I look for the number of layers at which the ionisation energy of GaSe (P6_3/mmc) comes to 6.19 eV, within 0.04 eV, using PBE0@PBE in GPAW. All structures come from an earlier relaxation with PBE+D3(BJ). Runs were possible only at 1, 2, 3 and 4 layers, so the answer is limited to these settings.

The run at 3 layers comes first and gives 6.04 eV.

The value is too low. With only one run the direction is unknown, so I try 1 layer next, which gives 6.66 eV.

Since the target falls between the runs at 1 layer and 3 layers, I run next at 2 layers in between and get 6.21 eV.

It meets the target of 6.19 eV within the tolerance, so I made no further runs.